We vary the pressure for Sr2TiO4 (I4/mmm). The goal is a volume per atom of 12.79 Å³, within 0.03 Å³. The calculations use PBEsol in GPAW. The calculations can be done only at 0, 2, 4 and 8 GPa.

We start at 0 GPa. The result is 13.46 Å³. The last result was too high. The next step follows from the fact that pressure lowers the volume per atom. We therefore try 4 GPa. The run gives 13.10 Å³. A linear estimate from the last two runs points to about 7.4 GPa. We take the nearest setting, 8 GPa. The result is 12.79 Å³. The tolerance is met. The search took three runs in total.

The next table collects the runs described so far. They are listed in the order they were made.

| pressure (GPa) | volume per atom (Å³) |
|---|---|
| 0 | 13.46 |
| 4 | 13.10 |
| 8 | 12.79 |